**A search among films with (11-20) faces for a given surface energy**

The search covers 16 films with (11-20) faces. The goal is a surface energy of 0.720 J/m², within 0.100 J/m². Each candidate is calculated in turn with PBEsol in VASP 6.6.1.

Earlier calculations provide the mean nearest-neighbour distance of every candidate. The table shows them.

| candidate | crystal structure | film | mean nearest-neighbour distance (Å) |
|---|---|---|---|
| NaBiSe2(11-20) | R3m | 7.4 Å | 2.6707 |
| In5SbAs4(11-20) | R3m | 8.7 Å | 2.6428 |
| FeCo(11-20) | WC type | 3.6 Å | 2.3555 |
| LuScPCl(11-20) | R3m | 7.6 Å | 2.5810 |
| In2TeSe(11-20) | R-3m | 4.2 Å | 2.7856 |
| Sr2AgPtAs2(11-20) | P-6m2 | 4.3 Å | 2.6398 |
| Al2Ga3Sb2As3(11-20) | R3m | 4.1 Å | 2.4512 |
| AlAgO2(11-20) | R-3m | 8.6 Å | 1.8960 |
| RbBa2PCl2(11-20) | P-6m2 | 4.5 Å | 3.0367 |
| NiPt(11-20) | R-3m | 8.0 Å | 2.5185 |
| ZnHg4Te5(11-20) | R3m | 6.8 Å | 2.7209 |
| Pb2SeS(11-20) | R-3m | 8.5 Å | 2.7612 |
| HfTiCN(11-20) | R3m | 4.7 Å | 2.0952 |
| Si3PbC4(11-20) | P3m1 | 6.5 Å | 1.8189 |
| CdS(11-20) | wurtzite | 4.1 Å | 2.4487 |
| CrB2(11-20) | P6/mmm | 4.4 Å | 1.8670 |

Among films with (11-20) faces, those with a larger mean nearest-neighbour distance mostly have a lower surface energy. Earlier results show this. The search uses it.

1. The first candidate is ZnHg4Te5(11-20). Its surface energy comes out at 0.204 J/m².
2. Since this falls short of the target, the search moves to a smaller mean nearest-neighbour distance. LuScPCl(11-20) has 2.5810 Å and gives 1.158 J/m².
3. A linear estimate from the last two results gives a mean nearest-neighbour distance of about 2.6452 Å. The nearest remaining candidate is In5SbAs4(11-20), with 2.6428 Å. Its result is 0.482 J/m².
4. That is too low. The next candidate has a smaller mean nearest-neighbour distance. It is Sr2AgPtAs2(11-20), at 2.6398 Å, and it gives 0.869 J/m².

The expected range for the mean nearest-neighbour distance is 2.6398 Å to 2.6428 Å. It follows from the results so far and the rule that guided the search. No untried candidate lies inside it. The closest result was Sr2AgPtAs2(11-20)'s, at 0.869 J/m². The search ends here.